Searching crystals of space group R3m for a target minimum direct gap

Which of 10 crystals of space group R3m has a minimum direct gap of 0.55 eV, within 0.05 eV? Each candidate is calculated in turn. The calculations use PBE in CP2K.

Each candidate's mean atomic mass is given in the following table.

```
candidate    mean atomic mass (u)
Al2Ga3As4P                  59.38
Sn4SeS7                     64.85
LiCuBrCl                    46.46
BaSnO2F2                    54.34
SnPb4Te2Se3                143.96
ScAlAs2                     55.45
Al5BiSb4                    83.09
MgZn3O4                     35.56
Ga4InP5                     54.86
ScZnGaO4                    34.87
```

Among crystals of space group R3m, a higher mean atomic mass mostly goes with a smaller minimum direct gap. Earlier results show this. The choice of candidate follows from it.

The search starts with ScAlAs2. The result is 1.71 eV. This lies above the target. The search moves to a higher mean atomic mass. The candidate is SnPb4Te2Se3 (143.96 u), and it gives 0.33 eV. The result is too low. Next comes Sn4SeS7, with a lower mean atomic mass of 64.85 u. Its value is 0.93 eV. That is too high. The next candidate has a higher mean atomic mass. It is Al5BiSb4, with a mean atomic mass of 83.09 u. It gives 0.77 eV. No crystal was found. By the guiding rule, the mean atomic mass should lie between 83.09 u and 143.96 u. None of the remaining candidates has a mean atomic mass in that window. The nearest value was 0.77 eV, for Al5BiSb4. The target was 0.55 eV.